We determine the biaxial strain in its plane at which the minimum direct gap of PbSeO3 (single layer) reaches 3.76 eV to within 0.01 eV, using WC calculations performed with GPAW. Prior to these calculations, all structures had been relaxed using PBEsol. In the present work, only the settings -1.5, 0, +1.5 and +3 % were accessible to calculation.

The search starts at -1.5 % and returns 3.91 eV.

A result that is too high at the outermost setting leaves only one direction open. The subsequent run therefore used 0 %, for which the value was 3.84 eV.

From a linear estimate through the last two points, the target is expected near +1.7 %. We therefore run at +1.5 %, the closest available setting, and obtain 3.76 eV.

With this result inside the tolerance, the search is complete after three runs in total.